### Using pressure to steer Hf2Sn2TeS7 (Cm) toward a chosen lattice parameter c

The aim is to find the pressure at which Hf2Sn2TeS7 (Cm) has a lattice parameter c of 7.34 Å, to within 0.01 Å. The runs use PET-OMAD-S in UPET. We can only run the calculations at 0, 2, 4 and 6 GPa.

We start at 2 GPa and get 7.23 Å.

Because pressure usually shortens the lattice parameters and the current value is too low, the next setting to try is 0 GPa. This yields 7.34 Å. That result is close enough to the target of 7.34 Å, and we stop after two runs.